### Biaxial strain in the (0001) plane required for a target band gap in LaLuSO2 (P3m1)

For LaLuSO2 (P3m1), the biaxial strain in the (0001) plane is sought at which the band gap equals 2.63 eV to within 0.01 eV. The runs are done with PBE in SIESTA. The available settings are limited to -1.5, -0.75, 0, +0.75 and +1.5 %.

At +1.5 %, the first result is 2.53 eV.

An end-of-range setting was used first. Its value was too low, and only one direction was left open. The next run, at +0.75 %, gave 2.56 eV.

A linear estimate from the last two results puts the target near -1.00 %. The closest setting is -0.75 %, which gives 2.63 eV.

The value is close enough to the target, so no further run is needed. The search took three runs.

The runs described above are collected below in chronological order.

```
strain (%)  band gap (eV)
1.5                  2.53
0.75                 2.56
-0.75                2.63
```